Finding the share of Ba replaced by Sr that gives Ba3Nb2O8 (R-3m) a chosen band gap

For Ba3Nb2O8 (R-3m), we look for the share of Ba replaced by Sr at which the band gap comes to 4.926 eV, within 0.020 eV. Each run is a calculation with r2SCAN in VASP. Calculations are available only at the following settings: 0, 33.3, 66.7 and 100 %.

A first run at 33.3 % yields 5.085 eV. This is too high, and a single run does not show which way to go. So a second run is made at 66.7 %. It gives 4.990 eV. Taking the last two runs and joining them with a straight line, we expect the target at roughly 89 %. The closest available setting, 100 %, gives 4.936 eV. The search therefore ends after three runs, since the result is within the tolerance.